This section seeks the biaxial strain in the (100) plane for which AlTlSe2 (I4/mcm) attains a minimum direct gap of 0.55 eV, allowing a deviation of 0.01 eV. The minimum direct gap is calculated with PBE using FLEUR MaX-R8.1. Structural relaxation had been carried out beforehand with PBEsol, and the resulting structures were used without further change. Runs were possible at 0, +0.75, +1.5 and +2.25 % only, and the discussion below is confined to these settings.

The search begins at 0 %, where the result is 0.45 eV.

The value obtained at the extreme setting used first is too low. This leaves only the settings on one side to be examined, beginning with +1.5 %, for which the calculation gives 0.52 eV.

Drawing a straight line through the two most recent results, the target would be met at approximately +2.14 %. The calculation is therefore made at +2.25 %, the nearest available setting, and gives 0.55 eV.

At +2.25 %, the calculation gives 0.55 eV, which satisfies the target of 0.55 eV. In total, three runs were required.

The table that follows records each run in turn, from the first to the last.

| strain (%) | minimum direct gap (eV) |
|---|---|
| 0 | 0.45 |
| 1.5 | 0.52 |
| 2.25 | 0.55 |